### A search of crystals of 5 elements by minimum direct gap

I used GLLB-SC in GPAW to find which of 15 crystals of 5 elements reaches a minimum direct gap of 8.189 eV. The tolerance was 0.300 eV, and each run covered one candidate. Before these calculations, the structures were relaxed with PBE.

The mean atomic mass is already known for each candidate. Here it is:

```
candidate	mean atomic mass (u)
AlGa3In4As2P6 (Pm)	64.44
SrCaLi8B4O12 (P2/m)	16.09
HfZn4Si2GeN8 (P1)	42.55
BaSr2MgGe2O8 (P-3m1)	43.58
Zn3Hg3TeSe3S2 (P31m)	102.21
KSrCO3F (P-6m2)	29.39
CsBe2BO3F2 (R32)	27.53
ZrHfTiSiO8 (I-4m2)	39.47
Mg2Cd2P2BrCl (C2)	56.34
ScAlGaInN4 (Cm)	39.06
Li2MgPbP2O8 (P-3)	31.09
Sr2Bi2BrClO4 (Amm2)	77.25
Li2CuTeS3I (Cm)	53.51
NaLiTaNbO6 (C2)	39.98
NaLiNbSbS6 (R3)	43.70
```

Among crystals of 5 elements, a higher mean atomic mass mostly goes with a smaller minimum direct gap. That is what earlier results show. It guided my choice here.

1. The first candidate is Sr2Bi2BrClO4. Its minimum direct gap comes out as 5.683 eV.
2. The value is too low. Next came Mg2Cd2P2BrCl, with a lower mean atomic mass of 56.34 u. That gives 3.566 eV.
3. With Mg2Cd2P2BrCl, the rule of thumb failed. Other factors besides mean atomic mass matter here. A lower mean atomic mass is needed after this low result, and CsBe2BO3F2, at 27.53 u, is calculated next, giving 10.684 eV.
4. The linear estimate from the last two results points to a mean atomic mass near 37.63 u. The closest remaining candidate is ScAlGaInN4, with 39.06 u. Its result is 3.275 eV.
5. A straight line through the last two points suggests a mean atomic mass of about 31.41 u. So I took Li2MgPbP2O8, at 31.09 u, the closest remaining match. That gives 8.095 eV.

This is the one. The search among the crystals stops here.